A crystal with the wanted maximum zone-centre phonon frequency without LO shift among crystals that contain strontium

The question was which of 12 crystals that contain strontium has a maximum zone-centre phonon frequency without LO shift of 188 cm⁻¹, within 30 cm⁻¹. I calculated the maximum zone-centre phonon frequency without LO shift one candidate at a time with SevenNet-0 in SevenNet.

I have listed the mean nearest-neighbour distance for every candidate below, as known from earlier calculations.

```
candidate   structure  mean nearest-neighbour distance (Å)
Sr3ZrTi2O9     P4/mmm                               2.1469
Sr2ZrRuO6        I4/m                               2.1453
Ba2SrTi3O9       P4mm                               2.0822
BaSrSnPbO6       Pmm2                               2.2435
SrDyPbSbO6      F-43m                               2.2099
SrSc2HfO6      P4/mmm                               2.1407
Rb2SrCaBr6     P2_1/c                               3.0643
Sr2SiN2Cl2       C2/m                               2.2942
Sr2TiNbSe6     P4/mmm                               2.7316
BaSrHf2O6       Fm-3m                               2.2589
SrCaNF            R3m                               2.5280
Sr2TaSnO6      P4/mmm                               2.2111
```

Among crystals that contain strontium, a larger mean nearest-neighbour distance has mostly gone with a lower maximum zone-centre phonon frequency without LO shift in earlier results. That steered which candidate I picked next.

I started with Sr2ZrRuO6, which gave 748 cm⁻¹.

To bring the value down, I chose Sr2TiNbSe6, with a larger mean nearest-neighbour distance of 2.7316 Å, and it gave 192 cm⁻¹.

That puts it within the tolerance, so I stopped the search with this crystal.